We want to find the biaxial strain in the (0001) plane at which AlGa3P4 (R3m) has a volume per atom of 20.593 Å³, to within 0.040 Å³, using SevenNet-0 in SevenNet 0.13.0. The settings open to us are -1.2, 0, +1.2 and +2.4 %, and no runs are possible in between.

A first run at 0 % comes out at 20.874 Å³. Our current value is too high. Physics points the way here: stretching a crystal usually gives it more volume. Following that, we moved to -1.2 % and obtained 20.586 Å³. This lies within the tolerance of the target, so the search ends here, after two runs. By interpolation between the runs, exactly 20.593 Å³ corresponds to about -1.17 %.